Among 10 point defects in crystals that contain silicon, we look for one whose defect formation energy equals 0.7 eV, within 0.1 eV, calculating one candidate after another with PET-OMat-S in UPET.

From earlier calculations, the maximum shift of a host atom of every candidate is already known:

```
candidate   crystal structure                                                       defect  max. shift of a host atom (Å)
Si2Ge3                   R-3m           Ge-on-Si antisite (next to 4 Ge), cell of 30 atoms                            0.0
Si4Ge2SnC3                R3m                            Li interstitial, cell of 31 atoms                            0.1
SiGe2                    P3m1                   Si vacancy (site 4 of 4), cell of 35 atoms                            0.5
SiGe7Sn2                  R3m                   Ge vacancy (site 6 of 7), cell of 29 atoms                            0.3
Si4GeSnC4                P3m1                    C vacancy (site 3 of 4), cell of 29 atoms                            0.6
Si4Ge3C                 P-43m                                 Si vacancy, cell of 31 atoms                            0.4
Si2Ge3SnN8                 Pm                    N vacancy (site 8 of 8), cell of 27 atoms                            0.3
Si4Ge3Sn3                 R3m  Si-on-Ge antisite (next to 1 Ge and 3 Si), cell of 30 atoms                            0.1
WSiC2                  P6_3mc    Si-on-C antisite (next to 3 Si and 1 W), cell of 32 atoms                            0.6
Mg2Si            antifluorite                                 Mg vacancy, cell of 23 atoms                            0.1
```

Among point defects in crystals that contain silicon, a larger maximum shift of a host atom mostly goes with a higher defect formation energy, according to earlier results. The search uses this to choose among the candidates. The search begins with the Ge-on-Si antisite in Si2Ge3. Its defect formation energy comes out at 0.0 eV. Too low, so we turn to the Li interstitial in Si4Ge2SnC3, whose maximum shift of a host atom of 0.1 Å is larger. It gives 0.7 eV. This meets the target of 0.7 eV, and the search stops after two runs.